Screening films with (11-20) faces for a target surface energy

Problem: find a crystal among 14 films with (11-20) faces with a surface energy of 0.919 J/m², within 0.060 J/m². Method: calculate the surface energy with MACE-MPA-0 in MACE 0.3.16, candidate by candidate.

For each candidate the mean nearest-neighbour distance is already known from earlier calculations:

```
candidate           crystal structure    film  mean nearest-neighbour distance (Å)
Cd2SeS(11-20)                     R3m   6.4 Å                               2.5534
Al2InAsP2(11-20)                 P3m1   6.0 Å                               2.3812
AlGa2P2N(11-20)                  P3m1   7.3 Å                               2.1241
Ga2In3As5(11-20)                  R3m   4.2 Å                               2.5170
ScAlN2(11-20)                    P3m1   5.0 Å                               1.8942
ScInO3(11-20)                     R3m   3.4 Å                               2.0461
AlCoCu(11-20)                    P3m1   4.0 Å                               2.3939
SrCeO3(11-20)                    P3m1   7.7 Å                               2.2138
Al2O3(11-20)                      R3m   9.1 Å                               1.8098
K2Pb2SbP(11-20)                  P3m1   4.4 Å                               2.9721
KLuF4(11-20)                     R-3m   3.9 Å                               2.1893
SnPb4Te2Se3(11-20)                R3m   8.9 Å                               2.9201
HfB2(11-20)                    P6/mmm  10.9 Å                               1.9944
MgCd2Te3(11-20)                  P3m1   4.7 Å                               2.7700
```

In films with (11-20) faces, as earlier results show, the surface energy is mostly lower where the mean nearest-neighbour distance is larger. This points to which candidate to take.

The first candidate is ScAlN2(11-20), with a surface energy of 1.497 J/m².

Too high. A larger mean nearest-neighbour distance should help, so the next candidate is KLuF4(11-20), with a mean nearest-neighbour distance of 2.1893 Å. It gives 0.296 J/m².

From a straight line through the two latest results, we expect the target near a mean nearest-neighbour distance of 2.0362 Å. The nearest remaining candidate is ScInO3(11-20), with 2.0461 Å, which gives 0.912 J/m².

This is the crystal we were looking for, so the search ends here.